This report covers a search for the strain along [100] under uniaxial stress that gives ScInN2 (Pm) a volume per atom of 12.114 Å³ within 0.020 Å³, based on PET-OMat-S calculations in UPET 0.3.1. Only -3, -1.5, 0, +1.5 and +3 % are available as settings for the runs.

Starting at 0 %, the result is 12.284 Å³. Status: the value is too high. It is known that stretching a crystal usually gives it more volume. Setting −3 % lies on the side this indicates, and its result is 12.100 Å³. The search ends here, since the result is close enough to the target. Total: two runs. Interpolation gives approximately −2.77 % for an exact value of 12.114 Å³.